Finding a crystal with a chosen band gap among crystals of four elements

Which of these 10 crystals of four elements has a band gap of 2.1 eV, within 0.2 eV? We find out by running LDA in ABINIT on one candidate at a time. The structures we start from come out of an earlier relaxation with PBEsol, not with the method used here.

We start with what we have, the mean atomic mass of every candidate:

```
candidate          mean atomic mass (u)
HfSnNO (R3m)                       81.8
CaYSbS (P4/mmm)                    70.7
BaC2S2N2 (C2/c)                    36.2
Sc2AlGaO6 (R3)                     28.3
ScGa2Cu3O6 (C2/m)                  39.3
BaCdPF (P4/nmm)                    74.9
Y6ScGaN8 (C2/m)                    47.5
Cs3TaNb2O9 (P4mm)                  60.6
BaZr2PbO6 (Pmm2)                   62.3
NaScSi2O6 (C2/c)                   22.0
```

Earlier results for crystals of four elements show that those with a higher mean atomic mass mostly have a smaller band gap. We use that to pick which candidate to try. We start with CaYSbS, and its band gap comes out at 0.0 eV. Since we're below the target, we try Y6ScGaN8, with its lower mean atomic mass of 47.5 u. It gives 0.2 eV. The result is below the target, so we go for a lower mean atomic mass. With Sc2AlGaO6, at 28.3 u, we get 4.8 eV. We take a linear estimate through the last two results: a mean atomic mass of about 39.6 u. The best match left is ScGa2Cu3O6, at 39.3 u, which gives 1.5 eV. A straight line through the last two results puts the target at a mean atomic mass of about 37.3 u. Of the crystals left, BaC2S2N2 comes nearest, at 36.2 u, and gives 3.7 eV. The target is 2.1 eV, and the results plus the guiding rule place the wanted mean atomic mass somewhere between 36.2 u and 39.3 u. When we check the candidates we have not run yet, none of them has a mean atomic mass in that band. The search therefore ends here, with ScGa2Cu3O6 closest at 1.5 eV.